### Finding the pressure that gives ZnCd2SeS2 (P3m1) a chosen lattice parameter c

Here is our question. At which pressure does the lattice parameter c of ZnCd2SeS2 (P3m1) reach 9.9128 Å, within 0.0100 Å? We answer it with Stillinger-Weber calculations in LAMMPS. Keep in mind that only a few settings are available. They are 0, 1.5, 3, 4.5 and 6 GPa.

Our starting point is 0 GPa. There the calculation gives 9.9905 Å. The current value is too high. Here the physics helps, since pressure usually shortens the lattice parameters. The next setting is therefore 1.5 GPa. It gives 9.9178 Å. This value lies within the tolerance. The search ends after two runs.